For GaN (wurtzite), I'm looking for the share of N replaced by As that gives a density of 5.200 g/cm³ ± 0.040 g/cm³, using PET-OMat-S in UPET. The runs are limited to the following settings: 0, 12.5, 50, 87.5 and 100 %.

First run at 12.5 %: 5.844 g/cm³.

That's too high, and one run doesn't show which way to go, so the next is at 87.5 %. It gives 5.187 g/cm³.

Close enough to the target of 5.200 g/cm³. Done after two runs.